# Screening point defects in crystals that contain tungsten for a target change in volume per atom

This search examines 10 point defects in crystals that contain tungsten for a change in volume per atom of 0.429 %, with a tolerance of 0.100 %. Each candidate is calculated individually with PET-OMat-S+D3(BJ), using UPET 0.3.1. Earlier calculations provide the distance to the site's neighbours for every candidate, as given in the following table.

| candidate | crystal structure | defect | mean distance to neighbours (Å) |
|---|---|---|---|
| W3MoSe6S2 | P3m1 | I-doped, cell of 36 atoms | 2.7550 |
| WTeSe | P-6m2 | Mo-doped, cell of 24 atoms | 2.7041 |
| W2Mo2TeS7 | P3m1 | Sb-doped, cell of 36 atoms | 2.6033 |
| WMo3Se4S4 | P3m1 | Ta-doped, cell of 36 atoms | 2.5528 |
| W2Mo2SeS7 | Cm | Sb-doped, cell of 24 atoms | 2.7623 |
| WMo3S8 | Pmm2 | Re-doped, cell of 24 atoms | 2.3929 |
| WTeS | P-3m1 | As-doped, −2.25% biaxial strain in the (0001) plane, cell of 24 atoms | 2.5825 |
| WSe2 | P6_3/mmc | Lu-doped, cell of 24 atoms | 2.6641 |
| WMo2Se3S3 | Cm | 16.7% P | 2.4529 |
| WMoTeSe3 | P3m1 | Bi-doped, cell of 24 atoms | 2.8054 |

The choice of candidates is guided by earlier results for point defects in crystals that contain tungsten, in which a larger distance to the site's neighbours mostly accompanies a larger change in volume per atom.

Starting with Sb-doped W2Mo2SeS7, one obtains a change in volume per atom of 1.938 %.

This is too high, so a crystal with a smaller distance to the site's neighbours is taken next. The choice is Lu-doped WSe2, with a distance to the site's neighbours of 2.6641 Å, and it gives 2.346 %.

Contrary to expectation, the result for Lu-doped WSe2 moves away from the target. Since the distance to the site's neighbours does not account for everything, the search is continued. Since the result is too high, the search moves to a smaller distance to the site's neighbours. The candidate Ta-doped WMo3Se4S4, whose distance to the site's neighbours is 2.5528 Å, gives 0.392 %.

This result matches the target within the tolerance, so the crystal is the one being looked for. The search required three runs.